# Setting the minimum direct gap of Al2O3 (C2/m) by variation of strain along [010] under uniaxial stress

For Al2O3 (C2/m), the strain along [010] under uniaxial stress is sought at which the minimum direct gap equals 4.59 eV to within 0.02 eV. The minimum direct gap is calculated with PBEsol using CP2K. All calculations start from geometries relaxed with PBE. No settings other than 0, +1.5, +3 and +4.5 % could be computed in this series.

The first run, at +4.5 %, gave 4.26 eV. Since the first run already sat at the end of the range and fell short of the target, the only settings left to test are on the opposite side. Setting +3 % was taken next and gave 4.37 eV.

The last two results, joined by a straight line, indicate roughly 0.0 %. At 0 %, the closest setting, the result was 4.59 eV. The target is thus met within the tolerance, and the search concludes.